# Setting the lattice parameter a of TiAl (P4/mmm) by varying the pressure

Calculations with PBEsol in Quantum ESPRESSO 7.5 are used to find the pressure at which the lattice parameter a of TiAl (P4/mmm) equals 2.73 Å within 0.01 Å. Only the settings 0, 5, 10, 15 and 20 GPa are available for calculation, and no values in between can be run.

The first run, at 15 GPa, gives 2.70 Å.

It is known that pressure usually shortens the lattice parameters. Because the current value is too low, the next run used 10 GPa and obtained 2.73 Å.

That result is within the tolerance, and the search stops after two runs.